Searching among crystals of four elements for a chosen minimum direct gap

The search covers 16 crystals of four elements, with the goal of a minimum direct gap of 2.4 eV within 0.1 eV. One candidate at a time is calculated with PBEsol, run in GPAW.

For each candidate, the formation energy has been computed before. The following table lists these values.

| candidate | formation energy (eV/atom) |
|---|---|
| ScAlAsP (Pmm2) | -0.618 |
| BaSrTi2O6 (Imm2) | -3.203 |
| Sr2HfPbO6 (Pmm2) | -2.532 |
| HfSi2PbO8 (Imm2) | -2.292 |
| MgZnAsI (P3m1) | -0.418 |
| Al2GaInO6 (R3) | -2.375 |
| Na4ZnCdS4 (I222) | -0.945 |
| ScNbGe2O8 (I-4) | -2.406 |
| HfZn2SnO6 (P2_1/c) | -2.086 |
| Rb2HgSnTe4 (I-42m) | -0.558 |
| HfSiSn2O8 (Immm) | -2.339 |
| Al2CuAgTe4 (I-4) | -0.292 |
| LaScHf2O7 (C2) | -3.425 |
| CdAg2SiS4 (I-42m) | -0.458 |
| Zn2Cd2TeSe3 (Pm) | -0.538 |
| CaHfAl2O6 (Imm2) | -3.156 |

Previous work on crystals of four elements indicates that a higher formation energy usually accompanies a smaller minimum direct gap. This relation helps decide which candidate to try next.

The first candidate is Al2CuAgTe4, and its minimum direct gap comes out as 1.1 eV.

The value is below the target. The next candidate therefore has a lower formation energy: HfZn2SnO6, at -2.086 eV/atom, gives 2.4 eV.

After two runs, the target is reached: HfZn2SnO6 gives 2.4 eV, close enough to 2.4 eV.